Determination of the biaxial strain in the (010) plane at which SnSiO4 (Cmmm) attains a given density

The density of SnSiO4 (Cmmm) is to be brought to 5.89 g/cm³, with a tolerance of 0.02 g/cm³, by varying the biaxial strain in the (010) plane. All values are obtained from rigid-ion Morse calculations in LAMMPS 22 Jul 2025. The settings at which a calculation may be performed are restricted to -1.2, 0, +1.2 and +2.4 %.

At 0 %, the calculation yields 5.79 g/cm³. It is known that stretching a crystal usually lowers its density. With the current value too low, the setting is therefore moved to -1.2 %, and 5.90 g/cm³ is obtained. The required value, 5.89 g/cm³, is reproduced within the tolerance, and the search is concluded. Interpolation between the calculated points places exactly 5.89 g/cm³ at roughly -1.09 %.